Screening crystals that contain manganese for a given shear modulus

Among 9 crystals that contain manganese, which one comes to a shear modulus of 52.3 GPa, within 2.0 GPa? To find out, SevenNet-l3i5 calculations are run in SevenNet, one crystal at a time.

From previous calculations, the mean nearest-neighbour distances of the candidates are:

```
candidate	structure	mean nearest-neighbour distance (Å)
MnFeNi3Pt3	P4mm	2.5473
MnZn2Cu	P4/mmm	2.6362
Ti2MnFe	P4/mmm	2.5676
NaMn2InSe4	I-42m	2.6142
HfMnO3	R3c	2.0682
Mn2GeO4	spinel	1.9256
NbMnGaCo	F-43m	2.5943
MnCoNi3Pt3	P-4m2	2.5823
MnFeNiPt	Pmmm	2.5994
```

In previous results for crystals that contain manganese, the shear modulus is mostly lower when the mean nearest-neighbour distance is larger. That trend guides which candidate to try.

Candidate 1 is NaMn2InSe4. The calculation gives 9.6 GPa.

That is below the target, so the next candidate has a smaller mean nearest-neighbour distance: HfMnO3, at 2.0682 Å. It gives 69.5 GPa.

The result is too high. We move to a crystal with a larger mean nearest-neighbour distance, Ti2MnFe (2.5676 Å), which gives 52.1 GPa.

The result is within the tolerance. This is the crystal we were searching for.